**A screen of crystals of space group Cm that contain sulfur by effective hole mass**

We look for a crystal with an effective hole mass of 0.313 mₑ, allowing 0.020 mₑ, among 9 crystals of space group Cm that contain sulfur. One candidate at a time is calculated with PBE+D3(BJ) in VASP. The table below lists the minimum direct gap of each candidate, taken from earlier calculations.

```
candidate   minimum direct gap (eV)
Hf5Se4S6                        0.6
ZrHfSe2S2                       0.4
Ga7InSe4S4                      1.1
W4SeS7                          1.4
Mo3Se5S                         1.4
NbReSe2S2                       1.2
ZrHfSeS3                        0.6
PtSn2Se5S                       0.8
Zn4S3O                          0.8
```

For crystals of space group Cm that contain sulfur, previous results suggest a simple guide: where the minimum direct gap is larger, the effective hole mass is mostly larger as well. The candidates are picked with this in mind. The first calculation, for PtSn2Se5S, gives an effective hole mass of 0.225 mₑ. That is too low, so the next candidate has a larger minimum direct gap: Ga7InSe4S4, with 1.1 eV. It gives 0.305 mₑ. This is close enough to 0.313 mₑ, so this crystal is the answer to the search.